The task is to find the pressure giving SrLi4TeC (R3m) a volume per atom of 18.1 Å³, to within 0.2 Å³. Runs are done with rSCAN in GPAW. Calculations can be run at 0, 3, 6 and 9 GPa and at no other settings.

The first run, at 3 GPa, gives 16.8 Å³.

The value so far is too low. Since pressure lowers the volume per atom, the next run used 0 GPa, which gave 18.2 Å³.

That lies within tolerance of the target of 18.1 Å³. The search ends after two runs.